# Matching a target minimum direct gap among crystals that contain lead

Calculations with r2SCAN+D3(BJ), run in GPAW, are made one candidate at a time to find which of 9 crystals that contain lead reaches a minimum direct gap of 0.99 eV, within 0.05 eV. Structural relaxation was done beforehand, with PBE+D3(BJ).

Each candidate is listed here with its mean atomic mass, which needs no new calculation.

| candidate | mean atomic mass (u) |
|---|---|
| SnPbBr6 (R3) | 100.67 |
| SiPbN2 (P3m1) | 65.82 |
| ZnPbNCl (P3m1) | 80.51 |
| ZnPbTe2 (P6_3mc) | 131.94 |
| HgPbSe2 (R3m) | 141.43 |
| Ca2SnPbF8 (P4mm) | 46.50 |
| SnPbP2 (R3m) | 96.96 |
| HgPbS2 (R3m) | 117.98 |
| HgPbTe2 (R3m) | 165.75 |

The choice here is guided by earlier results for crystals that contain lead: a higher mean atomic mass mostly comes with a smaller minimum direct gap.

We start with HgPbS2, which gives 1.42 eV.

Since the value is too high, we turn to ZnPbTe2, with a higher mean atomic mass of 131.94 u. The result is 0.97 eV.

The result is close enough to 0.99 eV, so this crystal is the one the search was looking for.